### Screening crystals of space group R3m that contain nitrogen by maximum zone-centre phonon frequency without LO shift

This search looked for a maximum zone-centre phonon frequency without LO shift of 832.50 cm⁻¹, within 40.00 cm⁻¹, among 11 crystals of space group R3m that contain nitrogen. The maximum zone-centre phonon frequency without LO shift was computed candidate by candidate with PBEsol in the unnamed code. The mean nearest-neighbour distance of each candidate was known from earlier calculations and is listed below.

| candidate | mean nearest-neighbour distance (Å) |
|---|---|
| ZnSnN2 | 2.04 |
| In5As3N2 | 2.35 |
| TiNbN2 | 1.98 |
| CaBiCN | 1.76 |
| LiCSN | 1.48 |
| TiMoN2 | 1.94 |
| Y2ScGaN4 | 2.29 |
| ZrSi2N4 | 1.86 |
| YSc2In2N5 | 2.29 |
| Y2ScInN4 | 2.33 |
| Y2ScAlN4 | 2.27 |

Among crystals of space group R3m that contain nitrogen, a larger mean nearest-neighbour distance had mostly gone with a lower maximum zone-centre phonon frequency without LO shift in earlier results. The search used this as a guide, within crystals of space group R3m that contain nitrogen only.

Candidate 1, TiMoN2, gave a maximum zone-centre phonon frequency without LO shift of 607.26 cm⁻¹. Below target, so the search moved to a smaller mean nearest-neighbour distance: CaBiCN (1.76 Å) gave 1683.57 cm⁻¹. Linear estimate of the mean nearest-neighbour distance at the target: about 1.90 Å. Nearest remaining candidate: ZrSi2N4 (1.86 Å). Result: 917.50 cm⁻¹. The search, aimed at 832.50 cm⁻¹, stopped with no candidate left to try in the indicated range. The data collected and the rule guiding the search put the mean nearest-neighbour distance of the wanted crystal between 1.86 Å and 1.94 Å. The closest value obtained was 917.50 cm⁻¹, for ZrSi2N4.